Search over strain along [110] under uniaxial stress for Mg2ZnCdO4 (P4mm). Target band gap: 0.764 eV ± 0.006 eV. Method PW91, program FLEUR. These calculations start from structures relaxed with PBEsol. Only -0.8, 0, +0.8 and +1.6 % are open for calculation.

First run at 0 % gives 0.721 eV. Result too low, direction unknown. At -0.8 %: 0.674 eV. A straight line through the last two runs reaches the target near +0.73 %. Nearest available setting +0.8 % gives 0.762 eV. That meets the target of 0.764 eV within tolerance. Search closed after three runs.